# A search of crystals of space group Cc for a specified Debye temperature

We screen 12 crystals of space group Cc for a Debye temperature of 548.58 K, allowing 20.00 K, with sequential SevenNet-0 calculations in SevenNet.

The table below lists the mean atomic mass, which we know in advance for all candidates.

\begin{tabular}{lr}
\hline
candidate & mean atomic mass (u) \\
\hline
Hf2SiN4 & 63.01 \\
Zr2SiN4 & 38.08 \\
Ge3Sn3N8 & 49.01 \\
AlGaInN3 & 42.26 \\
Al2TeSeS & 58.52 \\
SiGeSnO6 & 35.05 \\
WMoN2 & 76.95 \\
GaIn2Sb3 & 110.77 \\
AlInO3 & 37.96 \\
Mg2SiGeO6 & 24.53 \\
AlGaTeSeS & 67.07 \\
SrCaInPd2 & 91.07 \\
\hline
\end{tabular}

The choice of candidates follows a trend seen in earlier results for crystals of space group Cc. In these, a higher mean atomic mass usually comes with a lower Debye temperature. The search begins with Hf2SiN4, which yields 434.56 K. The value falls short of the target. We therefore choose AlGaInN3, whose mean atomic mass is lower at 42.26 u, and obtain 549.73 K. This crystal fulfils the criterion, which concludes the search.